Which pressure brings the mean nearest-neighbour distance of Si5Ge2C3 (I-4m2) to 2.034 Å, within 0.002 Å, can be answered with PBE calculations in VASP, and that is what was done here. Runs are only possible at 0, 1.5, 3, 4.5 and 6 GPa, so the answer has to come from one of those settings.

Starting at 4.5 GPa, the calculation yields 2.041 Å.

The value so far is too high, and since pressure usually brings the atoms closer together, the next setting to try is 6 GPa, which gives 2.034 Å. That falls within the tolerance, so no further runs are needed.